**P2Se5 (Fdd2): finding the biaxial strain in the (100) plane that gives a wanted density**

At what biaxial strain in the (100) plane does the density of P2Se5 (Fdd2) reach 3.748 g/cm³, within 0.010 g/cm³? Calculations with PBEsol in GPAW were used to find out. Bear in mind that we can only look at -2.4, -1.2, 0, +1.2 and +2.4 %, since those are the settings for which runs can be done here.

Starting from 0 %, the first result is 3.889 g/cm³.

The value so far is too high. Since stretching a crystal usually lowers its density, the next setting to try is +2.4 %, which gives 3.748 g/cm³.

That is close enough to the target of 3.748 g/cm³, and the search ends.